Among 11 crystals that contain sulfur, a crystal with an effective electron mass of 0.185 mₑ, within 0.020 mₑ, is sought. Calculations with r2SCAN+D4 in the unnamed code are carried out for one candidate after another.

Earlier calculations provide the minimum direct gap of every candidate. The values are shown below.

| candidate | structure | minimum direct gap (eV) |
|---|---|---|
| CsS2O6 | R-3m | 1.3 |
| K3SI | R3 | 2.3 |
| SiS2 | Ibam | 3.5 |
| In4Se3S | P3m1 | 0.9 |
| LiMg2InS4 | I-42m | 3.3 |
| Na3SI | Pm-3m | 3.2 |
| Ag2SO4 | Fddd | 2.0 |
| GaInSeS | P-6m2 | 1.2 |
| Al4Se3S | P3m1 | 2.7 |
| Ga2Se2S | Imm2 | 1.9 |
| In2SeS | P-3m1 | 1.1 |

In the earlier results for crystals that contain sulfur, the effective electron mass was mostly larger for crystals whose minimum direct gap is larger. This trend guided the order in which candidates were examined.

Al4Se3S is calculated first. An effective electron mass of 0.739 mₑ is obtained. The last value lies above the target. Moving to a smaller minimum direct gap, In4Se3S (0.9 eV) is calculated, and 0.138 mₑ is obtained. A straight line through the last two results puts the target at a minimum direct gap of about 1.0 eV. Of the remaining candidates, In2SeS comes closest with 1.1 eV, and it gives 0.150 mₑ. The straight line through the two latest results indicates a minimum direct gap of about 1.7 eV. Among those left, Ga2Se2S, at 1.9 eV, is nearest. It yields 0.192 mₑ. The target 0.185 mₑ is thereby met, so this crystal was taken as the one looked for.